For FeNi6Pt (P4/mmm), the shear strain between [110] and [001] is sought at which its mean nearest-neighbour distance comes to 2.474 Å, within 0.002 Å, by means of EAM calculations performed with LAMMPS 22 Jul 2025. Calculations are available only at 0, +1.2, +2.4 and +3.6 %, so the answer can be given only in terms of these settings.

Starting at 0 %, the first run returns 2.489 Å. With the first run at one end of the range producing a value that was too high, only settings lying on one side were left to examine. Of these, +2.4 % came next, and the result was 2.470 Å. Because the results at 0 % and +2.4 % lie on either side of the target, +1.2 %, a setting between the two, is chosen next, and it gives 2.480 Å. At this point the search stops without success. The results for +1.2 % and +2.4 % enclose the target of 2.474 Å, yet these neighbouring settings both miss the tolerance. Of the two, +2.4 % comes closest with 2.470 Å, and a linear estimate between them puts the target at approximately +1.9 %.